## SrSnO3 (Pnma): strain along [010] under uniaxial stress needed for a chosen density

For SrSnO3 (Pnma), the strain along [010] under uniaxial stress is varied until the density is 6.104 g/cm³ within 0.004 g/cm³. Each run is a MACE-MPA-0 calculation in MACE 0.3.16. Possible settings: -1, 0, +1 and +2 % only.

First run at 0 % gives 6.158 g/cm³. Stretching a crystal usually lowers its density. With the current value too high, that points to +1 %, which gives 6.130 g/cm³. The last two runs give a linear estimate of about +1.9 %. Nearest available: +2 %, with 6.103 g/cm³. The search ends with this run, as the result lies within the tolerance.